The target is a density of 4.34 g/cm³ for MgScGaO4 (R3m), within 0.01 g/cm³, and the setting to be found is the strain along [0001] under uniaxial stress. All runs use LDA in CP2K 2026.2. The available settings are limited to 0, +1.5, +3 and +4.5 %, and no runs are possible between or beyond them.

The search begins at 0 %. The result is 4.37 g/cm³. So far the result is too high. It is known that stretching a crystal usually lowers its density, and this points to +3 % as the next setting. That run gives 4.31 g/cm³. Drawing a straight line through the last two results gives about +1.5 % for the target. The closest setting that can be run is +1.5 %. It gives 4.34 g/cm³. This is within the tolerance, so the search ends here after three runs.